Search among 13 crystals that contain lithium for a density of states near the Fermi level of 0.330 states/eV per atom, tolerance 0.020 states/eV per atom. Each candidate run separately with vdW-DF-C09 in SIESTA.

Known from earlier runs: the volume per atom of each candidate. See the table.

```
candidate,volume per atom (Å³)
LiBi (P4/mmm),23.69
Li2InAg (F-43m),17.23
LiMg2Zn (Heusler),17.65
Li3In2 (R-3m),18.84
LiMo3S6 (P-3m1),16.11
Li2PdH2 (I4/mmm),9.69
LiMo3Te6 (P-3m1),23.63
LiVO2 (R-3m),8.28
Li3Ga2 (R-3m),15.04
LiLa (CsCl type),27.65
LiMg7 (P-6m2),22.06
LiMo3Se6 (P-3m1),18.93
Li2Sn (antifluorite),23.41
```

We pick using a trend seen before in crystals that contain lithium. Those with a larger volume per atom mostly have a higher density of states near the Fermi level. The trend is not assumed beyond crystals that contain lithium.

Began with Li3Ga2, which gives 0.189 states/eV per atom. Too low a result points to a larger volume per atom, and Li2InAg, at 17.23 Å³, is calculated next, yielding 0.318 states/eV per atom. This is the crystal we were looking for. The search ends.